I had 13 crystals that contain germanium and wanted one with a minimum direct gap of 3.9 eV, give or take 0.2 eV. Using r2SCAN in GPAW 26.7.0, I calculated the minimum direct gap for one candidate after another. For each candidate, the formation energy is known from earlier calculations. Here are the values.

<table>
<tr><th>candidate</th><th>structure</th><th>formation energy (eV/atom)</th></tr>
<tr><td>ScTaGe2O6</td><td>Fm-3m</td><td>-2.0865</td></tr>
<tr><td>Li2CdGeTe4</td><td>I-42m</td><td>-0.6055</td></tr>
<tr><td>Si3GeO8</td><td>Fmm2</td><td>-2.5705</td></tr>
<tr><td>SiGe</td><td>Ama2</td><td>0.0172</td></tr>
<tr><td>SiGeO4</td><td>Cc</td><td>-2.2924</td></tr>
<tr><td>SiGe2C3</td><td>P3m1</td><td>0.2325</td></tr>
<tr><td>SiGeO4</td><td>P2_1/c</td><td>-2.2934</td></tr>
<tr><td>ZnGeO2</td><td>Cmmm</td><td>-1.0008</td></tr>
<tr><td>ZnCuAgGeS4</td><td>I-4</td><td>-0.5153</td></tr>
<tr><td>GaGe2SbTe5</td><td>Cm</td><td>-0.0781</td></tr>
<tr><td>GeC5</td><td>P3m1</td><td>0.7710</td></tr>
<tr><td>Ge4TeSeS2</td><td>C2/m</td><td>-0.0938</td></tr>
<tr><td>BaSrHfGeO6</td><td>F-43m</td><td>-3.0359</td></tr>
</table>

Among crystals that contain germanium, earlier results suggest that a higher formation energy mostly goes with a smaller minimum direct gap. That gave me a way to choose.

1. I began with Li2CdGeTe4 and got 1.2 eV.
2. Since the value is too low, I chose SiGeO4 (P2_1/c), with a formation energy of -2.2934 eV/atom, which is lower. The result is 3.9 eV.

With this, the search is over: this crystal is the one I was after.